Calculations with PBEsol in SIESTA were used to find the strain along [001] under uniaxial stress that brings the volume per atom of ScAg (CsCl type) to 19.28 Å³ within 0.01 Å³. The computed settings are restricted to 0, +1, +2 and +3 %.

The initial calculation at 0 % yields 19.24 Å³.
Because stretching a crystal usually gives it more volume and the present value is too low, setting +1 % was taken next. It gave 19.28 Å³.
The result agrees with the target of 19.28 Å³ within the tolerance, so no further runs were made.